Identification of a crystal with a specified band gap among crystals of space group C2/c

Which of 10 crystals of space group C2/c has a band gap of 3.831 eV, within 0.100 eV? Candidates were calculated one at a time using PW91 in GPAW. Structural relaxation had been done separately, with PBEsol.

Known values of the mean atomic mass for the candidates are tabulated below.

```
candidate	mean atomic mass (u)
MgH2SO5	15.4
Ba2TeO5	60.3
Al2Si2O7	20.2
MgTeH2O5	26.0
Ga2Si2O7	28.0
MgH2SeO5	20.6
FeHO2	22.2
SbO2	51.3
Pb2TeO5	77.7
YTaO4	55.6
```

The candidates were ordered using a trend found in earlier results for crystals of space group C2/c: those with a higher mean atomic mass mostly had a smaller band gap.

The initial candidate, SbO2, yielded a band gap of 2.161 eV. With the result too low, the search moved to a lower mean atomic mass: Ga2Si2O7 (28.0 u), which gave 3.861 eV. The requirement was met, and no further crystals were examined.